**Matching a target density within a set of crystals with the half-Heusler structure**

Sought: which of 12 crystals with the half-Heusler structure has a density of 2.302 g/cm³, within 0.400 g/cm³. The density is calculated with WC in SIESTA, one candidate at a time. Each candidate's mean atomic mass is known from the start. The values are as follows.

| candidate | mean atomic mass (u) |
|---|---|
| AlGaAu | 98 |
| TiRuTe | 92 |
| ZrCoBi | 120 |
| KNaO | 26 |
| VFeSb | 76 |
| KLiO | 21 |
| HfCoBi | 149 |
| NiPtSi | 94 |
| SnNF | 51 |
| NbFeSb | 90 |
| TiNF | 27 |
| TiCoBi | 105 |

Previous results for crystals with the half-Heusler structure indicate that a higher mean atomic mass mostly comes with a higher density. Candidates were chosen with this in mind. HfCoBi is calculated first. Its density comes out as 12.931 g/cm³. Above target, so the next candidate has a lower mean atomic mass: KLiO at 21 u, giving 2.137 g/cm³. This crystal matches the target, so the search is stopped. Total: two runs.